Using GPAW with PBEsol+D3(BJ), candidates from 14 crystals of three elements are calculated one by one until one has an effective electron mass of 0.341 mₑ within 0.020 mₑ. Geometries come from an earlier relaxation with PBE. From earlier calculations, each candidate has a known minimum direct gap:

```
candidate          minimum direct gap (eV)
Ba2ZnS3 (P-6)                         1.45
Cs2HF (R-3m)                          3.31
SrMg2Bi2 (P-3m1)                      0.44
KInF4 (I4/mcm)                        3.33
Ge2SnO6 (C222)                        2.29
SrMg2As2 (P-3m1)                      1.39
Na2ZnO2 (Ibam)                        1.35
AlGa5N6 (Cm)                          2.09
SrMgCl4 (Cmc2_1)                      4.72
Na2ZnS2 (Ibam)                        2.25
AlInP2 (P-4m2)                        1.51
Cs6I4O (R-3c)                         1.85
Ga5InP6 (Cm)                          1.02
Na4BrCl3 (I4/mmm)                     4.52
```

The choice is guided by earlier results for crystals of three elements: where the minimum direct gap is larger, the effective electron mass is mostly larger too.

Starting with Na2ZnO2 gives 0.288 mₑ. That is too low, so a crystal with a larger minimum direct gap is next: Cs6I4O, whose minimum direct gap is 1.85 eV. It gives 0.349 mₑ. That matches the target of 0.341 mₑ, so this is the crystal the search was looking for. Total: two runs.